# Finding a crystal with a given transverse speed of sound among crystals of four elements

Which of 10 crystals of four elements has a transverse speed of sound of 2.689 km/s, within 0.080 km/s? To answer this, PET-OMat-S calculations are run in UPET 0.3.1 on one candidate after another.

For each candidate, the volume per atom is already known from earlier calculations. These values are listed below.

| candidate | structure | volume per atom (Å³) |
|---|---|---|
| DyLuIr6B4 | P6/mmm | 13.452 |
| ZnCdHg2Te4 | I-42m | 34.797 |
| CdSnSeO2 | P4/mmm | 18.302 |
| Sn2PbTe2Se | P3m1 | 32.158 |
| CaZnNiP2 | I-4m2 | 15.911 |
| Ti2Mo2CN | I-4m2 | 12.761 |
| Ni2Pt2SiGe3 | Pm | 14.840 |
| ScAl2InN4 | P3m1 | 12.929 |
| Ti2VMn4W | R-3m | 12.893 |
| MgCo4NiO8 | F-43m | 9.618 |

For crystals of four elements, it is known from earlier results that the volume per atom and the transverse speed of sound mostly move in opposite directions: those with a larger volume per atom tend to have a lower transverse speed of sound. This served as a guide in choosing. The search begins with Ni2Pt2SiGe3, for which the calculation gives 2.206 km/s. Since the result lies below the target, the next candidate should have a smaller volume per atom. This is MgCo4NiO8, with 9.618 Å³, and its calculation gives 3.257 km/s. By a linear estimate from the last two runs, the target lies at a volume per atom of about 12.440 Å³. The calculation for the nearest remaining candidate, Ti2Mo2CN with 12.761 Å³, gives 3.454 km/s. The calculation for Ti2Mo2CN departs from the expected trend and moves away from the target. This indicates that other factors besides the volume per atom play a part. The search continues with the remaining candidates. Since the result lies above the target, the next candidate should have a larger volume per atom. This is DyLuIr6B4, with 13.452 Å³, and its calculation gives 2.728 km/s. This crystal is therefore the one that was sought, found after four runs.